Using PBE in Quantum ESPRESSO, we look for the thickness of a film with (110) faces at which CdTe (zinc blende) has a band gap of 1.36 eV, give or take 0.03 eV. In this workflow the setting can take the values 4.7, 7, 9.3 and 11.7 Å and nothing in between.

Our first setting is 11.7 Å. The result is 1.22 eV. The first run used the setting at one end of the available range, and its result was too low. That leaves only the settings on one side, so the workflow moves on to 9.3 Å, which gives 1.36 eV. This meets the target within the tolerance, and the search is complete after two runs.